To find a crystal among 10 crystals that contain gallium with a minimum direct gap of 2.0 eV (within 0.1 eV), candidates were calculated one after another at the SCAN level using GPAW. The crystal structures used in these calculations had previously been relaxed at the LDA level.

The previously known mean atomic masses of the candidates are collected in the following table.

| candidate | structure | mean atomic mass (u) |
|---|---|---|
| AlGa4In3As8 | R3m | 78.1 |
| LuGaO3 | R3c | 58.5 |
| GaInO3 | R3c | 46.5 |
| GaBiO3 | R3c | 65.3 |
| GaAs | wurtzite | 72.3 |
| ScAlGa2Se6 | R3 | 68.5 |
| Ga2BP3 | Cc | 40.5 |
| AlGaIn4As6 | P3m1 | 83.8 |
| GaSb | wurtzite | 95.7 |
| GaIn2AsP2 | Imm2 | 72.7 |

For crystals that contain gallium, earlier results indicate that the minimum direct gap is mostly smaller where the mean atomic mass is higher. We use this to guide the choice.

The search starts with LuGaO3, which yields a minimum direct gap of 4.4 eV.

As the result is too high, AlGaIn4As6 was taken next because of its higher mean atomic mass, 83.8 u, and it gives 0.2 eV.

A linear estimate from the last two results places the target near a mean atomic mass of 73.0 u. The closest remaining candidate is GaIn2AsP2, with 72.7 u. It gives 1.1 eV.

On a linear estimate from the two most recent results, the target corresponds to a mean atomic mass near 61.6 u. The closest remaining candidate is GaBiO3, at 65.3 u. Its result is 3.6 eV.

On a linear estimate, the target should be met at a mean atomic mass near 70.0 u. ScAlGa2Se6, with a mean atomic mass of 68.5 u, is the nearest of the remaining crystals and gives 1.2 eV.

The search therefore concludes without finding a suitable crystal. According to the guiding rule and the values obtained so far, the mean atomic mass of the wanted crystal should lie between 65.3 u and 68.5 u, but every untried candidate lies outside this window. The nearest value, 1.2 eV, was found for ScAlGa2Se6.